So here's the problem: of 15 crystals that contain tellurium, which one has a shear modulus of 10.19 GPa, to within 0.30 GPa? We'll compute the shear modulus one candidate at a time, with PET-MAD-S 1.6+D3(BJ) in UPET 0.3.1.

So before starting, here is the volume per atom of each candidate, as found in earlier calculations.

```
candidate       structure  volume per atom (Å³)
Mg2Cd3HgTe6            C2                34.051
Bi4TeSe5              R3m                29.733
Bi4Sb4TeSe6S5          Pm                27.260
W4TeS7                 Cm                19.061
Bi5SbTe6             P3m1                34.337
InSbTeSe2             R3m                27.611
GaInTe2               R3m                32.728
Cd3Hg2Te5             R3m                34.651
Mg2ZnCdTe4          P-4m2                32.045
Bi2Sb2Te3Se3         C2/m                30.811
Bi2Sb4Te7Se2           Cm                32.196
Al2GaIn9Te3Se9       P31m                29.395
AlGaTe2              P3m1                30.630
GeSnTe3S               P1                32.521
Ga5InTe6               Cm                31.143
```

We can lean on what is known for crystals that contain tellurium. There, those with a larger volume per atom have mostly shown a lower shear modulus, and this guides the choice.

1. Let's begin with Bi5SbTe6. Its shear modulus is 15.89 GPa.
2. Since that's too high, we look for a larger volume per atom. For Cd3Hg2Te5 the volume per atom is 34.651 Å³, and the result is 9.99 GPa.

So this crystal is the match, and the search ends after two runs.